**Searching crystals that contain indium for a target Debye temperature**

Among 14 crystals that contain indium, we look for one whose Debye temperature equals 402.1 K to within 10.0 K. The Debye temperature is calculated with PET-OMat-S in UPET, one candidate after another.

We already know the mean atomic mass of all the candidates, and it is given in the following table.

| candidate | structure | mean atomic mass (u) |
|---|---|---|
| GaIn5N6 | P31m | 60.66 |
| Y2AlInN4 | P-4m2 | 46.96 |
| Li2In2SeS3 | C2 | 52.33 |
| AlGaInAs3 | Pmm2 | 72.72 |
| AlGa2InS6 | R3 | 47.36 |
| Y2ScInN4 | C2/m | 49.20 |
| In2Ni2Cu | P3m1 | 82.11 |
| AlIn2SbAs2 | Imm2 | 88.04 |
| GaIn2N3 | I4/mmm | 56.90 |
| InAlN2 | P-4m2 | 42.45 |
| Ga3In4As7 | R3m | 85.21 |
| In4Sb2PN | Pmm2 | 93.47 |
| Sr3Ca5In2Bi2 | Fmm2 | 92.57 |
| AlIn2Sb2N | P3m1 | 85.69 |

Since earlier results for crystals that contain indium mostly pair a higher mean atomic mass with a lower Debye temperature, we can use the mean atomic mass to steer the search among these candidates.

For the first candidate, In2Ni2Cu, the Debye temperature comes to 250.2 K. As the last result is too low, we pick GaIn5N6, whose mean atomic mass of 60.66 u is lower, and find 408.0 K. The result lies close enough to the target of 402.1 K, and this crystal is therefore the one sought.